The question was at which thickness of a film with (001) faces the mean nearest-neighbour distance of CaS (rock salt) reaches 2.7885 Å, within 0.0010 Å. It was answered by calculations with PBEsol in GPAW. The answer has to be looked for among 5.6, 8.5, 11.3 and 14.1 Å, since runs are possible at these settings only.

The search was started at 5.6 Å, where 2.7724 Å was obtained. Since the first run already used an extreme setting and its value came out too low, the search could only continue in one direction. The next run was made at 8.5 Å, which gave 2.7888 Å. The target of 2.7885 Å is met within the tolerance, so no further runs were needed.